The question for this part of the work was which of 11 crystals of three elements reaches a formation energy of -1.06 eV/atom, within 0.06 eV/atom. We answered it with TPSS calculations in VASP, one candidate after another.

Previous calculations provide the mean nearest-neighbour distance for all candidates, which are summarised in the table that follows.

\begin{tabular}{lr}
\hline
candidate & mean nearest-neighbour distance (Å) \\
\hline
TaRu3Si2 (P4/mmm) & 2.5445 \\
ZrHfC2 (P4/mmm) & 2.3375 \\
MnRh2Sn (Heusler) & 2.7032 \\
Sc4CN3 (Pm-3m) & 2.2772 \\
Si4GeSn3 (P2) & 2.4992 \\
TiAlAg (P6\_3/mmc) & 2.6685 \\
Mg3CdSe4 (Cm) & 2.6007 \\
In2TeSe (P4/mmm) & 3.1869 \\
AlGaO3 (C2/m) & 1.8121 \\
GaIn5As6 (Cm) & 2.5862 \\
HfTaGe2 (P4/mmm) & 2.6433 \\
\hline
\end{tabular}

For crystals of three elements, previous results indicate that the formation energy tends to be higher where the mean nearest-neighbour distance is larger, and the choice of the next candidate followed this trend.

The search opened with MnRh2Sn, which gave -0.49 eV/atom. The result was too high. We therefore chose a candidate with a smaller mean nearest-neighbour distance, Si4GeSn3 with 2.4992 Å, and obtained 0.15 eV/atom. The value for Si4GeSn3 went the wrong way, contrary to the rule we had assumed, so other influences besides the mean nearest-neighbour distance must play a part. We kept searching. With the value above the target, we moved to AlGaO3, whose mean nearest-neighbour distance of 1.8121 Å is smaller, and found -2.50 eV/atom. Following a straight line through the previous two results, we looked for a mean nearest-neighbour distance near 2.1855 Å. The best match left was Sc4CN3, with 2.2772 Å, and it gave -1.58 eV/atom. This is too low, so we turned next to a crystal with a larger mean nearest-neighbour distance, namely ZrHfC2, whose mean nearest-neighbour distance is 2.3375 Å. It gave -1.08 eV/atom. This is the crystal that was sought, so the search ended here after five runs.